The question was which share of As replaced by P gave ZnSnAs2 (I-42d) a band gap of 0.993 eV, within 0.050 eV. It was answered with calculations using r2SCAN in the unnamed plane-wave code. Only the settings 0, 25, 50, 75 and 100 % were available for the runs.

At 50 %, the first run gave 0.759 eV.

Being too low, the first result alone did not indicate which way to move. A second run at 0 % gave 0.332 eV.

Following a straight line through the last two points, the target was expected at about 77 %. The next run, at 75 %, gave 0.994 eV.

With the result within the tolerance around the target of 0.993 eV, the search was complete after three runs.